## Reaching a target density in PbGeO3 (cubic perovskite) by varying the strain along [001] under uniaxial stress

Goal: a density of 9.353 g/cm³ for PbGeO3 (cubic perovskite), within 0.008 g/cm³, by choosing the strain along [001] under uniaxial stress. Method: vdW-DF-cx, run in SIESTA 5.4.2. Runs are available only at -2, -1, 0, +1 and +2 %.

The first run, at 0 %, gives 9.274 g/cm³. So far the value is too low. We know that stretching a crystal usually lowers its density. The search therefore moves to -2 %. The result is 9.354 g/cm³. The target was 9.353 g/cm³. This result lies within the tolerance, so we stop after two runs. Interpolation gives about -1.98 % as the setting for exactly 9.353 g/cm³.